The biaxial strain in the (001) plane at which SrTiO3 (cubic perovskite) reaches the wanted band gap

Our aim was to tune the biaxial strain in the (001) plane until the band gap of SrTiO3 (cubic perovskite) came within 0.005 eV of 2.273 eV. All runs were done in Quantum ESPRESSO with r2SCAN. Before these calculations, the crystal structures had been relaxed with PBE. The runs were limited to 0, +0.5, +1 and +1.5 %, so no other settings were available to us.

The first run, at +0.5 %, gives 2.301 eV. This is higher than we want, and we need a second point to see which way to go. At 0 % we get 2.333 eV. A linear estimate based on the last two runs gives about +0.94 %. We ran +1 %, as close to that as possible, and obtained 2.272 eV. This is close enough to 2.273 eV, and we are done after three runs.